Which of 12 crystals that contain indium has a formation energy of -0.7427 eV/atom, within 0.0400 eV/atom? We calculate the formation energy with PET-OMAD-S in UPET 0.3.1, one candidate at a time.

Each candidate has a known mean atomic mass, as follows:

```
candidate	structure	mean atomic mass (u)
Ga2In2Sb3P	P3m1	95.67
AlInP2	R-3m	50.94
In3AuAs2Se2	P-4m2	106.15
MgInSn2	Heusler	94.14
KInS2	I-42d	54.51
GaIn4Sb3P2	Imm2	95.62
GaIn2Te3	P-3m1	113.69
Al4InSb5	R3m	83.15
Zn2InCuSe4	I-42m	78.13
In4Ag3Au2Sn	Amm2	129.55
Y2ScInN4	R-3m	49.20
AlInS3	P6_3/mmc	47.60
```

Earlier results for crystals that contain indium give a useful rule. A higher mean atomic mass mostly comes with a higher formation energy. So the mean atomic mass guides the choice.

The search begins with Ga2In2Sb3P, which gives -0.1085 eV/atom.

Too high. We move to a lower mean atomic mass and pick AlInP2, whose mean atomic mass is 50.94 u. This gives -0.1823 eV/atom.

Above the target. Next candidate: AlInS3, with a lower mean atomic mass of 47.60 u. Result: -0.7656 eV/atom.

This crystal meets the target of -0.7427 eV/atom. The search ends after three runs.